At what biaxial strain in the (0001) plane is the volume per atom of ScBiO3 (R3c) 13.314 Å³, to within 0.010 Å³? We find out with PBEsol calculations in ABINIT 10.8.3. Runs are possible only at -1.5, -1, -0.5 and 0 %.

We start at 0 % and get 13.454 Å³. With the value too high, the search turns to -0.5 %, because stretching a crystal usually gives it more volume. The run gives 13.381 Å³. A straight line through the last two results puts the target at roughly -0.96 %. At -1 %, the nearest setting available, the value is 13.309 Å³. The value falls within the tolerance. No further run is needed.

All runs described above appear here in the order of their execution.

```
strain (%)  volume per atom (Å³)
0                         13.454
-0.5                      13.381
-1                        13.309
```